To find which of 11 antimony-doped crystals had a substitution energy of 5.671 eV (tolerance 0.200 eV), I calculated the substitution energy candidate by candidate using VASP with LDA.

The table below lists the change in volume per atom of each candidate, taken from earlier calculations.

| candidate | crystal structure | defect | change in volume (%) |
|---|---|---|---|
| InPt5Si | P4/mmm | Sb-doped, cell of 28 atoms | 2.592 |
| TaNbVN3 | P3m1 | Sb-doped, cell of 24 atoms | 1.668 |
| HfNiSn | half-Heusler | Sb-doped, cell of 24 atoms | -0.027 |
| SiC | zinc blende | Sb-doped, cell of 54 atoms | 1.563 |
| ZrHfS4 | P-3m1 | Sb-doped, cell of 24 atoms | 1.282 |
| MgZnCd4Se6 | Pm | Sb-doped, cell of 24 atoms | 1.461 |
| MgZnO2 | P-4m2 | Sb-doped, cell of 32 atoms | 3.855 |
| Si5Sn3 | R3m | Sb-doped, +1.6% biaxial strain in the (0001) plane, cell of 32 atoms | 0.272 |
| Si | I4_1/amd | Sb-doped, cell of 48 atoms | 1.821 |
| Ge3Sn | R3m | Sb-doped, +0.5% biaxial strain in the (0001) plane, cell of 28 atoms | 1.030 |
| ZnCdSeS | P3m1 | Sb-doped, cell of 32 atoms | 1.112 |

Among antimony-doped crystals, earlier results showed change in volume per atom and substitution energy mostly rising together: a larger change in volume per atom usually meant a higher substitution energy. This guided the choice.

1. The first candidate was Sb-doped Si5Sn3, and its substitution energy came out as 0.197 eV.
2. The result was below the target, so the next candidate needed a larger change in volume per atom. I chose Sb-doped InPt5Si (2.592 %), which gave 1.866 eV.
3. Since the value was too low, I went for Sb-doped MgZnO2, with a larger change in volume per atom of 3.855 %. It came out at 5.767 eV.

The result was within the tolerance, so the search among the crystals ended here after three runs.